Using HSE06 in VASP 6.6.1, the electron affinity is calculated for one candidate after another, in order to find which of 12 films with (11-20) faces reaches 4.31 eV within 0.08 eV. Prior to the calculations, each crystal structure had been relaxed with PBE.

Earlier calculations provide the band gap for every candidate, as shown below.

| candidate | crystal structure | film | band gap (eV) |
|---|---|---|---|
| GaIn2As3(11-20) | P3m1 | 8.6 Å | 1.494 |
| Na3BrCl2(11-20) | P-6m2 | 6.0 Å | 5.145 |
| SrSb2O6(11-20) | P-31m | 5.4 Å | 3.856 |
| InCuTe2(11-20) | P3m1 | 4.4 Å | 1.909 |
| GaInSb2(11-20) | R3m | 11.4 Å | 1.018 |
| CdS(11-20) | wurtzite | 8.4 Å | 2.842 |
| CuAgCl2(11-20) | P3m1 | 3.9 Å | 2.984 |
| GaAlSb2(11-20) | R3m | 8.8 Å | 1.316 |
| AlInAsP(11-20) | R3m | 10.3 Å | 1.516 |
| K2HCl(11-20) | R-3m | 8.6 Å | 3.767 |
| AlInBiSb(11-20) | R3m | 6.9 Å | 0.505 |
| AlN(11-20) | P6_3/mmc | 9.9 Å | 3.084 |

Among films with (11-20) faces, the electron affinity has in earlier results mostly fallen as the band gap rises, and the search is guided accordingly. The first crystal calculated is GaIn2As3(11-20), with a result of 3.86 eV. The value is too low. Taking AlInBiSb(11-20) next, whose band gap is 0.505 eV and thus smaller, gives 4.34 eV. The result matches the target of 4.31 eV within the tolerance, so this crystal is the one looked for, found after two runs.